**Searching crystals that contain germanium for a wanted elastic constant C11**

Suppose we need an elastic constant C11 of 396.8 GPa, within 10.0 GPa, and have 12 crystals that contain germanium to choose from. Using MACE-MPA-0+D3(BJ) in MACE 0.3.16, we calculate the elastic constant C11 of one candidate after another. We start from the mean nearest-neighbour distance values of the candidates, which come from earlier calculations:

| candidate | structure | mean nearest-neighbour distance (Å) |
|---|---|---|
| TiMnIrGe | F-43m | 2.5939 |
| HfGe2SnO8 | I-4 | 1.8449 |
| ZrMnIrGe | F-43m | 2.7119 |
| MgCu2GeTe4 | I-4 | 2.5908 |
| Cd2SiGeN4 | I-4 | 1.8992 |
| GeO2 | rutile | 1.8931 |
| ZrSiGePbO8 | I-4 | 1.8054 |
| MgGeN2 | R-3m | 2.0907 |
| Sr2HfGeO6 | Fm-3m | 2.0984 |
| ZrHfSiGeO8 | I-4 | 1.7973 |
| Cr2SiGeTe6 | R3 | 2.5560 |
| InGeTe3 | R-3 | 2.6468 |

Earlier results show a rule for crystals that contain germanium: if the mean nearest-neighbour distance is larger, the elastic constant C11 is mostly lower. The choice follows this rule.

We start with Cd2SiGeN4. Its elastic constant C11 comes out as 240.0 GPa. That is too low, so the next crystal should have a smaller mean nearest-neighbour distance: ZrHfSiGeO8, with 1.7973 Å. It gives 397.0 GPa. This is the crystal we were looking for.